The task: find the pressure at which the minimum direct gap of Li4BrCl3 (R-3m) comes to 6.72 eV, within 0.03 eV. The runs use HSE06 in VASP. The geometry was not relaxed here. That step used PBE beforehand. Only a limited set of settings is available. It consists of 0, 2, 4 and 8 GPa.

The first run, at 0 GPa, gives 6.30 eV.

At the end of the range, the first run gave a value that is too low. That leaves settings on one side only. Next is 2 GPa, which gives 6.55 eV.

A straight line through the last two runs reaches the target near 3.4 GPa. The closest available setting is 4 GPa. It gives 6.73 eV.

Close enough. The target of 6.72 eV is reached, and the search ends after three runs.

The table below lists every run described above, in the order in which it was made.

| pressure (GPa) | minimum direct gap (eV) |
|---|---|
| 0 | 6.30 |
| 2 | 6.55 |
| 4 | 6.73 |